**Solving for the biaxial strain in the (001) plane at which CuBC4N4 (P-43m) reaches a target birefringence**

We seek the biaxial strain in the (001) plane at which CuBC4N4 (P-43m) has a birefringence of 0.0105, within 0.0030. The calculations use r2SCAN+D4 in the unnamed plane-wave code. The available settings are -2.4, -1.6, -0.8 and 0 %. No others can be used.

The first run is at -0.8 %. It gives 0.0163.
The value is too high. With one run, the direction is unclear. We add a run at -2.4 %, with result 0.0490.
The last step went the wrong way. So the next run is at 0 %, on the other side. It gives 0.0000.
Setting -0.8 % and setting 0 % sit next to each other. Their results enclose 0.0105. Neither is within the tolerance. We report -0.8 %, which gives 0.0163. The target would be reached at about -0.52 % by linear interpolation.